The question addressed here is which biaxial strain in the (0001) plane gives Ti3Co3SiGe2 (P-6) a density of states near the Fermi level of 0.846 states/eV per atom, to within 0.010 states/eV per atom. Runs are carried out with PBEsol in VASP. The available runs are restricted to -1, 0, +1 and +2 %.

At 0 %, the starting point, the result is 0.776 states/eV per atom. That is too low, but which way to go is not yet known from one run. A trial at +2 % gives 0.926 states/eV per atom. The last two points, joined by a straight line, meet the target at around +0.9 %. Taking the nearest available setting, +1 %, the result is 0.841 states/eV per atom. That lies within tolerance of the target of 0.846 states/eV per atom, and the search stops after three runs.

For reference, the runs are summarised below in the sequence in which they were made.

| strain (%) | DOS within 0.2 eV of the Fermi level (states/eV per atom) |
|---|---|
| 0 | 0.776 |
| 2 | 0.926 |
| 1 | 0.841 |